Calculations with PBE+D3(BJ) in Quantum ESPRESSO 7.5 were made one candidate at a time to find which of 11 crystals of three elements had a static permittivity of 14.83, with a tolerance of 0.40. Previous calculations supplied the band gap of all candidates, which are set out in the following table.

| candidate | band gap (eV) |
|---|---|
| BiTeF (P6_3mc) | 0.995 |
| Be3CS (P3m1) | 1.482 |
| AlHO2 (Cmc2_1) | 5.451 |
| SrHBr (P4/nmm) | 3.682 |
| Al4SeS3 (P3m1) | 1.290 |
| AlPS4 (P-42c) | 2.399 |
| Mg2CdCl6 (P-31m) | 4.236 |
| Cs2HgTe (Heusler) | 1.803 |
| MgB2F8 (P-3m1) | 8.143 |
| KAgBr2 (P-3m1) | 2.292 |
| CaH2O2 (P-3m1) | 4.315 |

Previous results had indicated that, among crystals of three elements, a larger band gap usually meant a lower static permittivity, and candidates were chosen with this in view.

The first crystal calculated was SrHBr. Its static permittivity came out at 9.28. The result fell short of the target, and a candidate with a smaller band gap was chosen, KAgBr2 at 2.292 eV. This gave 7.98. The calculation for KAgBr2 went against the rule of thumb and led away from the target. Evidently more than the band gap mattered. The search went on. As the value was below the target, BiTeF was calculated next, having a smaller band gap, 0.995 eV. It gave 31.37. By a linear estimate through the last two results, the target lay at a band gap of about 1.912 eV. Of those not yet calculated, Cs2HgTe, at 1.803 eV, came closest. It gave 12.97. A straight line through the two most recent results met the target at a band gap of about 1.721 eV. Since Be3CS came nearest with 1.482 eV, it was taken next and gave 15.02. This crystal was therefore the one sought, and the search ended after five runs.